The aim here is to find the biaxial strain in the (0001) plane at which ZnSiN2 (R3m) has a band gap of 0.831 eV, give or take 0.020 eV. Each run uses PBE in GPAW. The structures used here had been relaxed beforehand with a different method, PBEsol. The available settings are limited to -2.4, -1.2, 0, +1.2 and +2.4 %.

The search opens with a run at 0 %. The result is 0.736 eV. The value is too low so far. One run is not enough to tell which direction helps, so we try +1.2 % next, which gives 0.625 eV. The last two runs, joined by a straight line, suggest about −1.0 %. At −1.2 %, the nearest setting on offer, the result is 0.831 eV. Close enough to 0.831 eV, so no further runs are needed.